## Biaxial strain in the (001) plane as a handle on the mean nearest-neighbour distance of CdCu2GeTe4 (I-4)

In this exercise, the biaxial strain in the (001) plane is varied until the mean nearest-neighbour distance of CdCu2GeTe4 (I-4) lies within 0.001 Å of 2.582 Å. The mean nearest-neighbour distance is calculated with PBEsol in Quantum ESPRESSO 7.5. The settings that can be run are -4.5, -3, -1.5 and 0 %, and nothing in between.

The first run, at -3 %, gives 2.576 Å.

So far the result is too low, and it is known that stretching a crystal usually moves its atoms apart. The search therefore continues with 0 % and obtains 2.588 Å.

The last two runs, joined by a straight line, point to about -1.5 %. At -1.5 %, the nearest setting available, the result is 2.582 Å.

That is close enough to 2.582 Å to lie within the tolerance, so the search stops after three runs.